## Worked exercise: screening crystals that contain lithium for a given lattice thermal conductivity at 300 K

We searched among 10 crystals that contain lithium for one with a lattice thermal conductivity at 300 K of 8 W/(m K), within 1 W/(m K), calculating the lattice thermal conductivity at 300 K of one candidate at a time with PET-OMat-S+D3(BJ) in UPET. The known mean atomic mass of each candidate is given below.

```
candidate     structure  mean atomic mass (u)
LiPN2             I-42d                  16.5
LiCdP      half-Heusler                  50.1
LiZnPS4             I-4                  33.1
LiZnAs     half-Heusler                  49.1
LiGeBS4             I-4                  31.2
LiMgP      half-Heusler                  20.7
KLiSe            P4/nmm                  41.7
LiGeBSe4            I-4                  58.0
LiZnP      half-Heusler                  34.4
LiGeBO4             I-4                  22.1
```

The choice was guided by earlier results for crystals that contain lithium: among them, a higher mean atomic mass mostly came with a lower lattice thermal conductivity at 300 K.

1. The search started with LiCdP. Its lattice thermal conductivity at 300 K was 6 W/(m K).
2. The value lay below the target, so the search moved to a lower mean atomic mass. For LiZnAs, with 49.1 u, the calculation gave 8 W/(m K).

The result was within the tolerance of the target, which identified this crystal as the one sought.